**Target minimum direct gap: a search among crystals that contain aluminium**

Target: a minimum direct gap of 2.238 eV, within 0.100 eV, among 11 crystals that contain aluminium. Candidates are calculated sequentially with LDA in GPAW. Before these calculations, all structures had been relaxed with PBE.

Below, the candidates are listed together with their mean atomic mass, which is known beforehand.

```
candidate     structure  mean atomic mass (u)
Sc2AlCu3O6         C2/m                 33.63
Ca3Al2N4           C2/c                 25.58
Al4Te2SeS            Pm                 59.27
Al2CS               R3m                 24.51
AlIn3O6              R3                 46.74
Al2GaInCd2O8         Pm                 42.24
Al2GaInN4          Pmm2                 36.82
AlAgSe2           I-42d                 73.20
Sc2AlInO6            R3                 32.77
LiMgAlF6          P-31c                 19.14
AlBSbAs             R3m                 58.62
```

The choice of candidate is guided by earlier results for crystals that contain aluminium: in these, the mean atomic mass and minimum direct gap mostly move in opposite directions, so a higher mean atomic mass points to a smaller minimum direct gap.

We begin with Sc2AlInO6, which gives 3.345 eV.

Too high. The next choice is Al2GaInCd2O8, whose mean atomic mass of 42.24 u is higher, and it yields 0.954 eV.

Linear estimate for the mean atomic mass at the target: about 37.15 u. Nearest remaining candidate: Al2GaInN4, at 36.82 u, giving 1.185 eV.

As the value falls short of the target, a crystal with a lower mean atomic mass is chosen next. This is Sc2AlCu3O6, at 33.63 u, and the result is 2.268 eV.

As this falls within the tolerance, the search ends with this crystal after four runs.